# Search over biaxial strain in its plane for a given minimum direct gap of Mg2H2O3 (single layer)

At which biaxial strain in its plane does the minimum direct gap of Mg2H2O3 (single layer) come to 7.656 eV, within 0.004 eV? Calculations with GLLB-SC in GPAW are used to answer this. The calculations use geometries relaxed earlier with PBEsol. No runs can be made at settings other than 0, +0.75, +1.5 and +3 %.

A first run at +0.75 % yields 7.646 eV. Since the result is too low and the direction of change is unknown from one point, a run at +3 % is added. It yields 7.565 eV. The last step went the wrong way, so the next run is at 0 %, on the other side. It gives 7.655 eV. This run is within the tolerance. No further settings are tried.